In this example we have 11 crystals that contain aluminium and want to find one whose band gap is 3.013 eV, within 0.100 eV. The band gap is calculated for one candidate at a time, using r2SCAN in VASP. The structures used here were not relaxed with the same method but had been relaxed beforehand with PBEsol. Before calculating anything, we collect the known mean atomic mass of every candidate in a table.

```
candidate           mean atomic mass (u)
Al2InBP4 (Pmm2)                    37.94
AlFeBi2O6 (Amm2)                   59.68
Al6GaInAs8 (P1)                    59.11
Al5Ga2InAs6P2 (Pm)                 56.29
Al4InBN6 (Cm)                      26.47
MgAlInO4 (R3m)                     32.87
AlCoAu (P3m1)                      94.30
Al2In3P5 (R3m)                     55.33
AlIn5N6 (P3m1)                     57.09
Sc3Al2GaN6 (Cm)                    28.55
MnAlGe (P4/nmm)                    51.52
```

Earlier results for crystals that contain aluminium show that those with a higher mean atomic mass mostly have a smaller band gap, and we can use this to guide our choice.

1. We begin with MnAlGe, whose band gap comes out as 0.000 eV.
2. Since the result is too low, the next candidate should have a lower mean atomic mass. Al4InBN6, at 26.47 u, gives 3.016 eV.

At 3.016 eV, Al4InBN6 meets the target, and we reached it after two runs.